Progress on finding the pressure that gives In3CuAg2Au9 (P3m1) the wanted change in volume per atom

At what pressure does the change in volume per atom of In3CuAg2Au9 (P3m1) come to -3.877 %, within 0.200 %? To answer this, we ran calculations with PBE in Quantum ESPRESSO 7.5 at a sequence of settings. The calculations could only be carried out at 2, 4, 6 and 8 GPa, so the answer has to be read from these settings.

A first run at 8 GPa yielded -6.987 %. After the first run, made at an extreme of the range, came out too low, the direction of the search was fixed, and the following run at 4 GPa produced -3.900 %. Since this is within the tolerance, the search was complete.